# Which thickness of a film with (010) faces gives TiMo2 (Fmmm) the required mean nearest-neighbour distance

PET-OMAD-S calculations in UPET locate the thickness of a film with (010) faces that gives TiMo2 (Fmmm) a mean nearest-neighbour distance of 2.6553 Å, within 0.0010 Å. We can run calculations only at 4.6, 6.9, 9.1 and 11.4 Å.

Starting at 9.1 Å, the result is 2.6581 Å. That lies above the target. One run cannot show which way to move, so the next run goes to 11.4 Å and gives 2.6626 Å. The last step goes the wrong way, so the next run moves to the other side, 4.6 Å. It gives 2.5485 Å. The runs at 4.6 Å and 9.1 Å enclose the target. A run at 6.9 Å, between the two, yields 2.6557 Å. The result lies within the tolerance, which ends the search after four runs.